The question is at which shear strain between [110] and [001] the mean nearest-neighbour distance of GaP (zinc blende) reaches 2.3539 Å, within 0.0010 Å. I approached it with PBE+D3(BJ) calculations in SIESTA. The available settings are limited to 0, +1.5, +3 and +4.5 %, so the answer has to be taken from among these.

At 0 %, the calculation gives 2.3714 Å. An extreme setting was used first, and the value it produced is too high. The remaining options are all on one side, so the next run is at +1.5 %, with the result 2.3643 Å. A straight line through the last two runs reaches the target at about +3.7 %. The nearest available setting is +3 %, which gave 2.3577 Å. Linearly, the target would be reached at about +3.9 %. The nearest setting available is +4.5 %, and it yields 2.3512 Å. Neither +3 % nor +4.5 % gives a result within the tolerance, although the target of 2.3539 Å lies between their results and the two are neighbouring settings. The search therefore ends with no match. The better of the two is +4.5 %, at 2.3512 Å, and a straight line between the results would meet the target near +3.9 %.